To find which of 14 crystals of space group P3m1 has a longitudinal speed of sound of 5.180 km/s within 0.200 km/s, I calculated the longitudinal speed of sound for one candidate at a time with PET-OMat-S in UPET.

Here are the candidates with their mean atomic mass, which is known beforehand.

| candidate | mean atomic mass (u) |
|---|---|
| VGaSnC | 62.85 |
| In8P3N5 | 67.59 |
| Ta2NbVSi2 | 93.65 |
| Al2InAs3 | 65.59 |
| Ti4WCN4 | 44.33 |
| TiSi2C3 | 23.34 |
| ZrTi2CN2 | 37.83 |
| ZrHfMoN3 | 67.95 |
| Zn2BeSe2S | 54.96 |
| YInN2 | 57.94 |
| Si5Ge7 | 54.07 |
| Be3HgSeS3 | 50.35 |
| MgCd2HgS4 | 72.24 |
| AlIn2Sb2N | 85.69 |

Among crystals of space group P3m1, a higher mean atomic mass has mostly gone together with a lower longitudinal speed of sound in earlier results, and we can use that to pick candidates.

For In8P3N5, the first one tried, the longitudinal speed of sound is 4.801 km/s. The result is below the target, so I moved to a crystal with a lower mean atomic mass, namely VGaSnC (62.85 u). That gives 4.670 km/s. The result for VGaSnC moved away from the target. The mean atomic mass is a guide here, not the whole story. To bring the value up, the next candidate needs a lower mean atomic mass. That is YInN2, with 57.94 u, which gives 5.300 km/s. So this crystal is the one, found after three runs.